# Finding a crystal with a given longitudinal speed of sound among crystals that contain titanium

Goal: among 14 crystals that contain titanium, find one whose longitudinal speed of sound is 6.0 km/s within 0.1 km/s. Method: SevenNet-0 calculations in SevenNet, one candidate after another. The following table gives the volume per atom of the candidates, taken from earlier calculations.

| candidate | structure | volume per atom (Å³) |
|---|---|---|
| Ti4NiPt3Ge4 | P-43m | 17.3 |
| ZrTiVN3 | I4mm | 10.4 |
| Sr2TiNbO6 | Fm-3m | 13.0 |
| TiNiGe | half-Heusler | 15.3 |
| TiV2CN2 | P-6m2 | 9.5 |
| TiVCo2 | Pmm2 | 12.5 |
| TiNi3 | Cu3Au type | 11.7 |
| TiReGe | P-62m | 15.0 |
| TiSiO4 | Cmmm | 9.3 |
| Zr2TiSiO8 | I-4 | 10.6 |
| ZrHfTiN3 | Imm2 | 11.3 |
| HfTiN2 | P-6m2 | 10.7 |
| HfTi2Pb3O9 | Cmm2 | 13.8 |
| Hf2TiVO8 | Cm | 13.5 |

Among crystals that contain titanium, a larger volume per atom mostly goes with a lower longitudinal speed of sound, as earlier results show. We use this to choose among the candidates. First, HfTi2Pb3O9 is calculated. The result is a longitudinal speed of sound of 3.9 km/s. This is too low, so the next candidate should have a smaller volume per atom. We take HfTiN2, whose volume per atom is 10.7 Å³. It gives 6.7 km/s. Too high. Following the rule of thumb, we pick TiNi3, with a larger volume per atom of 11.7 Å³. The result is 6.0 km/s. The result lies within the tolerance around the target, which makes this crystal the answer to the search.